### Search for a given minimum direct gap among crystals that contain indium

Among 14 crystals that contain indium, the one sought has a minimum direct gap of 1.18 eV, allowing 0.20 eV. Its minimum direct gap is obtained candidate by candidate with PBE0 in VASP. The geometries used here come from an earlier relaxation with PBEsol.

The table lists the candidates with their known mean atomic masses.

```
candidate    structure  mean atomic mass (u)
AlGaIn2N4          I-4                  47.8
Cs2RbInF6        Fm-3m                  58.0
Al3InN4           P3m1                  31.5
Al2In5SbAs6       Imm2                  85.7
Ga2InN3           C222                  49.4
GaIn3P4          P-43m                  67.3
Sc2AlInN4         P3m1                  36.0
GaInO3             R3c                  46.5
In3SbAsP          P3m1                  95.4
ScAl2InO6        P-3m1                  31.0
Y2AlInN4          P2/m                  47.0
ScAlGaInO6          Cm                  35.2
AlGa2InO6        P-3m1                  37.7
GaIn3O6             R3                  51.0
```

In earlier results for crystals that contain indium, crystals whose mean atomic mass is higher mostly had a smaller minimum direct gap. The search follows this rule within the family.

1. ScAl2InO6 comes first. Its minimum direct gap is 5.54 eV.
2. With the result too high, GaIn3P4 is chosen for its higher mean atomic mass of 67.3 u. It returns 2.45 eV.
3. A straight line through the last two results puts the target at a mean atomic mass of about 82.2 u. Of the remaining candidates, Al2In5SbAs6 comes nearest (85.7 u) and gives 1.15 eV.

The search ends here, since this crystal meets the target of 1.18 eV.